We ask which of 12 crystals of four elements has a maximum zone-centre phonon frequency without LO shift of 311 cm⁻¹, within 20 cm⁻¹. The maximum zone-centre phonon frequency without LO shift is calculated with PBEsol in VASP, one candidate at a time. For each candidate, the table below lists the bulk modulus obtained in earlier calculations.

| candidate | structure | bulk modulus (GPa) |
|---|---|---|
| BaZrAl2O6 | P4/mmm | 201 |
| YScGa2N4 | R-3m | 201 |
| AlGaAg2S4 | I-42m | 74 |
| Al4CoRh2Ru | P4mm | 209 |
| Al3GaAs3P | R3m | 75 |
| MgZnFeH6 | F-43m | 96 |
| ScAl2GaN4 | P4mm | 230 |
| BaCaTi2O6 | P4/mmm | 182 |
| GaTlAsP | Pmm2 | 62 |
| Hf2GeSnO8 | Immm | 215 |
| MgCdSnS3 | P3m1 | 74 |
| BeAg2SnS4 | I-42m | 70 |

Earlier results for crystals of four elements show that those with a higher bulk modulus mostly have a higher maximum zone-centre phonon frequency without LO shift. This trend guides the choice among the candidates.

We begin with AlGaAg2S4, for which the calculation gives 438 cm⁻¹. This is too high, so a crystal with a lower bulk modulus is chosen next: GaTlAsP, with a bulk modulus of 62 GPa. It gives 311 cm⁻¹. With 311 cm⁻¹, GaTlAsP meets the target of 311 cm⁻¹, and the search ends after two runs.